# Selecting among crystals of three elements by minimum direct gap

Among 13 crystals of three elements, we want the one whose minimum direct gap lies within 0.080 eV of 2.325 eV. We calculate the minimum direct gap for one candidate at a time with PBE, using CP2K. Structural relaxation was done separately, with PBEsol, ahead of the calculations reported here. We already have the mean atomic mass for all candidates, as listed here.

<table>
<tr><th>candidate</th><th>mean atomic mass (u)</th></tr>
<tr><td>Sc3GaN4 (C2/m)</td><td>33</td></tr>
<tr><td>Mg2Cd3O5 (Imm2)</td><td>47</td></tr>
<tr><td>WSO6 (P42_12)</td><td>39</td></tr>
<tr><td>SnPbO3 (P4mm)</td><td>75</td></tr>
<tr><td>ScGaN2 (P3m1)</td><td>36</td></tr>
<tr><td>MgZn7Se8 (Pm)</td><td>70</td></tr>
<tr><td>Cd2TeSe (P2)</td><td>108</td></tr>
<tr><td>Ge2SnO6 (C222)</td><td>40</td></tr>
<tr><td>InAgO2 (R-3m)</td><td>64</td></tr>
<tr><td>YNbO4 (I-4m2)</td><td>41</td></tr>
<tr><td>SiGe3O8 (P2/m)</td><td>31</td></tr>
<tr><td>WPbO5 (Pm)</td><td>67</td></tr>
<tr><td>BaLiBi (P-6m2)</td><td>118</td></tr>
</table>

For crystals of three elements, previous results indicate that the minimum direct gap mostly falls as the mean atomic mass rises: a higher mean atomic mass tends to mean a smaller minimum direct gap. The choice of candidate follows this trend. The calculation for Ge2SnO6, our first candidate, returns 2.650 eV. Since the value is too high, the next choice is Mg2Cd3O5, whose mean atomic mass of 47 u is higher. It yields 0.663 eV. The last two results, joined by a straight line, indicate a mean atomic mass of about 41 u. The next candidate is therefore YNbO4, whose mean atomic mass of 41 u is closest, and the calculation gives 2.373 eV. This crystal falls within the tolerance of the target, so the search ends with it.